# Single layers: identification of a crystal with a specified ionisation energy

The search covers 11 single layers, with the aim of finding an ionisation energy of 5.52 eV (tolerance 0.10 eV). Candidates were calculated one after another with r2SCAN+D3(BJ) in the unnamed plane-wave code. Values of the mean nearest-neighbour distance from earlier calculations are collected below for all candidates.

```
candidate   mean nearest-neighbour distance (Å)
V2O5                                     1.6825
SiSbTe3                                  2.5909
ZrSnS4                                   2.5566
VMoO5                                    1.7064
InGeTe3                                  2.6292
GaIn2Se3                                 2.5122
HfTe2I2                                  2.8379
Sn3TeSe8                                 2.7230
Hf3SnSe2S6                               2.5682
SbSe2                                    2.5004
NaNbCl6                                  2.4115
```

For single layers, earlier results indicate that the ionisation energy tends to be lower when the mean nearest-neighbour distance is larger. This was used to select the next candidate. The search starts with Hf3SnSe2S6, which gives 6.57 eV. Since the value exceeds the target, HfTe2I2 was taken next because of its larger mean nearest-neighbour distance of 2.8379 Å. The result is 5.50 eV. This crystal is the one sought, and the search ends after two runs.